The question here is which of 11 crystals of space group Fmm2 that contain tin has a band gap of 0.705 eV, within 0.020 eV. The band gap is calculated with HSE06 in VASP, one candidate at a time. The relaxation of the structures was done separately, with r2SCAN, before these calculations. Below, each candidate is listed with its mean atomic mass, which was known beforehand.

| candidate | mean atomic mass (u) |
|---|---|
| Na2HgSnTe2S2 | 85.58 |
| In2CdSnAs2P2 | 84.07 |
| Ag2HgSnSe2S2 | 94.64 |
| K2HgSnTe2S2 | 89.60 |
| Au2HgSnTe2S2 | 129.07 |
| CdAg2SnTe2Se2 | 107.50 |
| Si9GeSn2 | 46.90 |
| Ag2HgSnTe2S2 | 106.80 |
| Zn2SnPbSb2As2 | 106.25 |
| Si3Sn | 50.74 |
| CdAg2SnSe2S2 | 83.62 |

The choice was guided by earlier results for crystals of space group Fmm2 that contain tin, where those with a higher mean atomic mass mostly had a smaller band gap.

1. First came CdAg2SnTe2Se2. Its band gap came out at 0.419 eV.
2. The value is too low, so the next choice was In2CdSnAs2P2, whose mean atomic mass is lower at 84.07 u. It came out at 0.789 eV.
3. A straight line through the last two results puts the target at a mean atomic mass of about 89.39 u. Of the candidates left, K2HgSnTe2S2 comes nearest, at 89.60 u, and it gave 0.641 eV.
4. From the two latest results, a straight line suggests a mean atomic mass of roughly 87.21 u. Among the remaining candidates, Na2HgSnTe2S2 is closest with 85.58 u. Its result was 0.724 eV.

With 0.724 eV, Na2HgSnTe2S2 meets the target of 0.705 eV. In all, this took four runs.